For MoS2 (R3m), the share of S replaced by Te giving a density of 5.319 g/cm³, within 0.100 g/cm³, was sought. The runs used rev-vdW-DF2 in VASP. Runs were available for 0, 12.5, 62.5, 75 and 100 %, and only for these.

Starting at 0 %, the calculation returned 4.984 g/cm³. With the first run at the end of the range and its value too low, only one direction was left to search. The run at 62.5 % followed and returned 6.680 g/cm³. A linear estimate from the last two runs put the target at about 12 %. The run was made at 12.5 %, the closest setting available, and gave 5.364 g/cm³. This was within the tolerance, and the search ended after three runs.